### Target maximum zone-centre phonon frequency without LO shift among crystals of three elements

The aim is to find, among 10 crystals of three elements, one with a maximum zone-centre phonon frequency without LO shift of 185.6 cm⁻¹ (tolerance 20.0 cm⁻¹). Candidates are calculated one by one using LDA in CP2K. For each candidate, the volume per atom is already known from earlier calculations and is given here.

```
candidate,volume per atom (Å³)
Al2PN (P-4m2),14.324
InBiSe3 (C2/m),25.762
ZnPbSe2 (P-4m2),28.429
Al4AsP3 (Pmm2),20.555
Al2PN (P3m1),14.583
AlSbAs2 (P-4m2),26.787
Al2SeS (P-3m1),22.364
PbTiO3 (cubic perovskite),11.714
ZnCd3Se4 (Pm),26.000
Ca4Bi2O (I4/mmm),24.863
```

The choice was guided by earlier results for crystals of three elements: where the volume per atom is larger, the maximum zone-centre phonon frequency without LO shift is mostly lower.

The first candidate is Al4AsP3, with a maximum zone-centre phonon frequency without LO shift of 443.2 cm⁻¹. To bring the value down, a candidate with a larger volume per atom is needed. ZnPbSe2, whose volume per atom is 28.429 Å³, gives 193.6 cm⁻¹. That matches 185.6 cm⁻¹ closely enough, so the search stops after two runs.